**Progress report: biaxial strain in the (0001) plane and the volume per atom of CeAl2PbO6 (R32)**

The aim of this search is the biaxial strain in the (0001) plane that brings the volume per atom of CeAl2PbO6 (R32) to 10.875 Å³ within 0.030 Å³. All runs use PBE in VASP 6.6.1. My runs are restricted to -3.6, -2.4, -1.2 and 0 %.

I started at 0 %, which gives 11.086 Å³. The value so far was too high. Since stretching a crystal usually gives it more volume, I moved to -1.2 %, on the side this points to, and obtained 10.892 Å³. This result lies within the tolerance, and I ended the search at this point.